# Data for Al2Co3Cu3 (Amm2): density against biaxial strain in the (001) plane

Sought: the biaxial strain in the (001) plane that gives Al2Co3Cu3 (Amm2) a density of 7.437 g/cm³, within 0.010 g/cm³. All runs were made with MACE-MPA-0 in MACE 0.3.16. No settings other than -0.75, 0, +0.75 and +1.5 % were considered in the calculations.

First, a run at 0 % is performed, giving 7.415 g/cm³.

The next run used -0.75 %, which gave 7.471 g/cm³. This setting was chosen on the side indicated by physics, since stretching a crystal usually lowers its density and the preceding value was too low.

Between the neighbouring settings -0.75 % and 0 % the result passes through the target 7.437 g/cm³, but neither setting gives a value within the tolerance. A straight line through the two results meets the target at about -0.29 %. The closer setting is 0 %, with 7.415 g/cm³.